Among 13 crystals that contain molybdenum, one with a Fermi velocity of 7.64 ×10⁵ m/s is sought, within 0.20 ×10⁵ m/s. The Fermi velocity comes from revTPSS runs in VASP, one candidate after the other. Structures had been relaxed with PBE before these calculations. The table lists the known mean atomic mass for each candidate.

| candidate | mean atomic mass (u) |
|---|---|
| ScTaMo2 (P2/m) | 104.5 |
| TiMo2 (Fmmm) | 79.9 |
| TaMoCN (P3m1) | 75.7 |
| NbMoN2 (P-3m1) | 54.2 |
| TiAlMo (P3m1) | 56.9 |
| MoH (P4_2/mmc) | 48.5 |
| WMoN2 (P-3m1) | 77.0 |
| TiMo (Cmmm) | 71.9 |
| TaMo2 (Fmmm) | 124.3 |
| NbMo2 (Fmmm) | 94.9 |
| WMo2 (Fmmm) | 125.2 |
| MoSiC2 (R3m) | 37.0 |
| TiMoN2 (P4/mmm) | 43.0 |

In earlier results for crystals that contain molybdenum, mean atomic mass and Fermi velocity mostly rise together. A candidate with a higher mean atomic mass is therefore expected to have a higher Fermi velocity.

The search starts with MoSiC2, which gives 3.08 ×10⁵ m/s. That is too low, so the next candidate has a higher mean atomic mass: TaMo2, at 124.3 u. It gives 7.30 ×10⁵ m/s. The last result is too low. A higher mean atomic mass points to WMo2 (125.2 u), which gives 7.61 ×10⁵ m/s. The result lies within the tolerance, so this is the crystal being sought.